Matching a required effective electron mass within a set of crystals of space group P3m1

This search looked for a crystal among 9 crystals of space group P3m1 whose effective electron mass was 0.09 mₑ to within 0.02 mₑ. Each candidate was calculated separately with PBE+D3(BJ) in VASP.

For each candidate, minimum direct gap was available from earlier calculations and is shown here.

| candidate | minimum direct gap (eV) |
|---|---|
| Be2AsI | 2.0 |
| CdI2 | 2.4 |
| CdPbI4 | 2.2 |
| ZrHf2Se2S4 | 1.2 |
| Sn3Se4S2 | 0.9 |
| AgSbBr4 | 1.1 |
| Al8Se7S | 2.1 |
| Ga7InSe8 | 0.6 |
| ZrSn4Se2S8 | 1.0 |

For crystals of space group P3m1, earlier results indicated that effective electron mass mostly rose with minimum direct gap, with a larger minimum direct gap giving a larger effective electron mass. Candidates were chosen accordingly.

Starting with AgSbBr4, the result was 2.10 mₑ.

The value was too high. The search moved to a smaller minimum direct gap with Ga7InSe8 (0.6 eV), which gave 0.10 mₑ.

This crystal met the tolerance, and the search ended with it. In total, two runs were made.